### A search among crystals of space group P-43m for a given band gap: progress report

We are looking for a crystal among 16 crystals of space group P-43m whose band gap is 1.41 eV, to within 0.07 eV. Each candidate is calculated with PBE in VASP, one after the other. Previous calculations supply the formation energy of each candidate. They are summarised in the following table.

```
candidate,formation energy (eV/atom)
Cd4AgAu3Sb4,-0.08
Ga4Sb3As,-0.19
Zn3Cd3P4,0.08
TaCu3Se4,-0.52
Mg4SnN4,-0.30
Zr4Co4Sb3P,-0.77
Al4Sb3P,-0.23
In4Sb3P,-0.12
Y2Mg3P4,-0.79
Si7Ge,0.01
NbAg3S4,-0.50
Ga4Sb3P,-0.18
TiAl3N4,-1.22
Na3CuI4,-1.03
In7Ag4Sn,-0.02
La3ScCo4Te4,-0.70
```

We let earlier results guide the search. For crystals of space group P-43m, those with a higher formation energy have mostly shown a smaller band gap.

1. The search begins with Zr4Co4Sb3P, with a band gap of 1.04 eV.
2. The target lies higher, so we went to a crystal with a lower formation energy: Na3CuI4, at -1.03 eV/atom, which gives 2.15 eV.
3. A linear estimate from the two most recent results gives a formation energy of about -0.86 eV/atom. The nearest remaining crystal is Y2Mg3P4, with -0.79 eV/atom, and it gives 1.43 eV.

This crystal is the one we were looking for, so the search stops here.